Which of 11 crystals that contain tantalum has a formation energy of -1.02 eV/atom, within 0.03 eV/atom? The formation energy is calculated for one candidate at a time, with PBE+D3(BJ) in the unnamed code.

Candidates and their known mean atomic mass:

| candidate | structure | mean atomic mass (u) |
|---|---|---|
| TaPt3Se6S2 | Pm | 109 |
| TaAsBr | R3m | 112 |
| TaW2SnSe3S5 | P3m1 | 89 |
| TaWS4 | P-6m2 | 82 |
| Zr2HfTaS8 | P2 | 67 |
| ScTaSb2Cl2 | P2/m | 90 |
| ScTaP2Cl2 | P2/m | 60 |
| TaMo3Se2S6 | Imm2 | 68 |
| TaSn2Se3S3 | Cm | 83 |
| Ta3MoSeS7 | P3m1 | 79 |
| TaNbBr5Cl3 | P1 | 78 |

Earlier results for crystals that contain tantalum show a trend. Those with a higher mean atomic mass mostly have a higher formation energy. This guides the choice of the next candidate. ScTaSb2Cl2 is calculated first. It gives -0.68 eV/atom. The result is above the target. TaMo3Se2S6 has a lower mean atomic mass (68 u) and is tried next. It gives -0.98 eV/atom. By a straight line through the last two points, the target lies at a mean atomic mass of about 65 u. The next pick is Zr2HfTaS8 (67 u), which gives -1.53 eV/atom. Search ended without a match. From the results so far and the search rule, the wanted crystal should have a mean atomic mass between 67 u and 68 u. No untried candidate has a mean atomic mass in that range. Closest result: TaMo3Se2S6, at -0.98 eV/atom.